The question considered here is which of 12 crystals of four elements has an effective hole mass of 1.83 mₑ, within 0.07 mₑ. The effective hole mass is calculated for one candidate at a time with LDA in Quantum ESPRESSO 7.5.

Earlier calculations provide the band gap for every candidate. These values are given in the following table.

| candidate | structure | band gap (eV) |
|---|---|---|
| K2AlInTe4 | I-42m | 1.1 |
| CaZnHgTe3 | P3m1 | 0.4 |
| Al4GaInP6 | P3m1 | 1.0 |
| In2Cu3RhO6 | C2/m | 0.9 |
| Sr2TiSnO6 | P4mm | 3.1 |
| La2ScGaO6 | P4/mmm | 2.8 |
| Ti2Pt2SiGe | P-4m2 | 0.9 |
| LiYS2O8 | Amm2 | 5.0 |
| AlIn4As2P3 | R3m | 0.4 |
| RbNaPb2Cl6 | P4/mmm | 1.4 |
| KLaZr2O6 | I-42m | 3.8 |
| YAgS2O8 | Amm2 | 2.8 |

Earlier results for crystals of four elements show that those with a larger band gap mostly have a larger effective hole mass. This guides the choice of candidates.

The first calculation concerns CaZnHgTe3, and the result is 0.27 mₑ. Being too low, this result points to a crystal with a larger band gap. The choice falls on KLaZr2O6 (3.8 eV), which yields 1.25 mₑ. Since the value is too low, LiYS2O8 is calculated next, its band gap (5.0 eV) being larger. The result is 2.48 mₑ. The search is concluded with a negative result. According to the results so far and the rule applied, the band gap of the sought crystal ought to lie in the interval from 3.8 eV to 5.0 eV. Every untried candidate lies outside it. The closest value recorded is 1.25 mₑ, for KLaZr2O6.